At what biaxial strain in the (0001) plane does the density of NbN (NiAs type) reach 8.093 g/cm³, to within 0.010 g/cm³? We answer this with calculations using PBE in VASP. The choice is restricted to -0.8, 0, +0.8 and +1.6 %, since these are the only settings at which a run can be made.

Starting at 0 %, we find 8.286 g/cm³. So far the value is too high. Physics gives a clear hint here: stretching a crystal usually lowers its density. Following that hint, we move to +1.6 % and obtain 8.090 g/cm³. The search is finished, since this value is close enough to 8.093 g/cm³. It took two runs.